We sought the biaxial strain in the (100) plane at which InCu3Ag2Sn2 (Pm) had a volume per atom of 18.821 Å³, within 0.030 Å³, and answered the question with PBE in VASP. No settings other than -2, -1, 0, +1 and +2 % could be used for the runs.

Starting at 0 %, the calculation gave 18.656 Å³. Because stretching a crystal usually gives it more volume, and the value up to this point was too low, +1 % was taken as the next setting. It yielded 18.837 Å³.

Since the value was within the tolerance, the search concluded, having required two runs in all. By interpolation between the runs, exactly 18.821 Å³ corresponded to about +0.91 %.